**Biaxial strain in the (100) plane needed for a given density in YTaO4 (P2/c)**

YTaO4 (P2/c): the biaxial strain in the (100) plane that gives a density of 7.584 g/cm³ within 0.010 g/cm³ is sought. Each run uses PBEsol in VASP 6.6.1. Runs are possible only at -1, -0.5, 0, +0.5 and +1 %.

At +1 % the result is 7.531 g/cm³.

As stretching a crystal usually lowers its density, a value that is too low calls for a step toward +0.5 %. That run gives 7.580 g/cm³. Close enough to the target of 7.584 g/cm³. Search finished.